Which of 10 crystals of space group Pm that contain sulfur gives a mean nearest-neighbour distance of 2.874 Å? We accept results within 0.020 Å. Calculations use LDA in CP2K, one candidate at a time.

Each candidate comes with a known mean atomic mass, shown here.

```
candidate   mean atomic mass (u)
Pb6Te2Se3S                147.28
Sn6Te2Se3S                103.04
TiMoTeSe2S                 76.90
ZnCd2HgS4                  77.38
Mo4Te2SeS5                 73.19
Zn2CdHgS4                  71.50
Ge6Te2Se3S                 80.00
Sb4TeSe3S2                 91.57
Mg4Te2SeS                  57.93
Sb4Se3S3                   82.01
```

Among crystals of space group Pm that contain sulfur, a higher mean atomic mass mostly goes with a larger mean nearest-neighbour distance. This comes from earlier results. It helps us pick the next candidate.

1. The search begins with Zn2CdHgS4, which gives 2.351 Å.
2. Since the value is too low, we look for a higher mean atomic mass. Pb6Te2Se3S has 147.28 u. It gives 3.000 Å.
3. Too high. We move to a lower mean atomic mass and try Sn6Te2Se3S (103.04 u). The result is 2.861 Å.

The result is close enough to the target. So this crystal is the one we wanted.